We are looking for a crystal among 10 crystals that contain copper whose density is 15.914 g/cm³, give or take 0.200 g/cm³. Each candidate is calculated separately with PET-OMAD-S in UPET.

The following table gives the known mean atomic mass for each candidate.

| candidate | mean atomic mass (u) |
|---|---|
| CuBTe2 (I-42d) | 82 |
| AlCu3 (Pmmn) | 54 |
| CuSbS2 (Amm2) | 62 |
| Ni3Cu3Sn2 (P-6m2) | 76 |
| TaCuN2 (R-3m) | 68 |
| Li2CuSn (F-43m) | 49 |
| Cu3S2 (P4mm) | 51 |
| CuRe (P4/mmm) | 125 |
| Al2Cu5Ag (R-3m) | 60 |
| Cu2AuSn (Ama2) | 111 |

We can use a trend from earlier results here. For crystals that contain copper, those with a higher mean atomic mass mostly also have a higher density. First we calculate TaCuN2 and get 9.268 g/cm³. To bring the result up, we choose CuRe, whose mean atomic mass of 125 u is higher. Its result is 15.806 g/cm³. With this result, the crystal we were after has been found.